Biaxial strain in its plane and the band gap of Bi2Te2Se (single layer)

At which biaxial strain in its plane does the band gap of Bi2Te2Se (single layer) reach 0.837 eV, within 0.005 eV? Calculations with PBEsol in FLEUR MaX-R8.1 answer this. A separate relaxation with LDA gave the crystal structures used here. The available settings are -0.75, 0, +0.75 and +1.5 %. No others can be used.

First, a run at 0 %. It gives 0.846 eV.

This lies above the target. To learn which way to go, a second run follows at +0.75 %. It yields 0.821 eV. Between the neighbouring settings 0 % and +0.75 %, the result passes the target of 0.837 eV. Neither result is within the tolerance. The closest value is 0.846 eV, from 0 %. A straight line between the two points meets the target at about +0.27 %.